**Finding the biaxial strain in the (0001) plane that gives GaBSbAs (R3m) a chosen volume per atom**

At which biaxial strain in the (0001) plane does the volume per atom of GaBSbAs (R3m) reach 20.82 Å³, within 0.04 Å³? Calculations with PBEsol in VASP answer this. The choice is limited to 0, +0.8, +1.6 and +2.4 %, since runs are possible only there.

At 0 %, the first run gives 20.30 Å³.

+1.6 % comes next and gives 20.84 Å³. It was chosen because the value so far is too low and stretching a crystal usually gives it more volume. This meets the target of 20.82 Å³ within the tolerance after two runs.